The question here is at which pressure the lattice parameter b of WMoO6 (Imma) reaches 7.455 Å, within 0.003 Å. We answer it with r2SCAN calculations in VASP 6.6.1. Only the settings 0, 2, 4 and 6 GPa can be computed, and the search is restricted to these values.

The search begins at 6 GPa, with a result of 7.434 Å. The result so far is too low, and pressure usually shortens the lattice parameters. On that basis the search continues with 2 GPa, which returns 7.471 Å. A linear estimate from the last two runs puts the target near 3.7 GPa. We run at 4 GPa, the closest setting available, and get 7.453 Å. That is close enough to the target of 7.455 Å, and the search stops after three runs.